Calculations with PBE in VASP 6.6.1 were run for Zr3Ti2O10 (I4/mmm) to find the pressure giving a volume per atom of 10.322 Å³, within 0.010 Å³. Runs could be carried out only at 0, 1.5, 3 and 4.5 GPa.

The first run, at 0 GPa, gave 10.508 Å³.

The next setting followed from physics: pressure lowers the volume per atom. As the value was too high, we ran 1.5 GPa, which gave 10.442 Å³.

A linear estimate from the last two runs put the target at about 4.2 GPa, so we ran at 4.5 GPa, the closest setting available. It gave 10.317 Å³.

This met the requirement, and no further runs were made.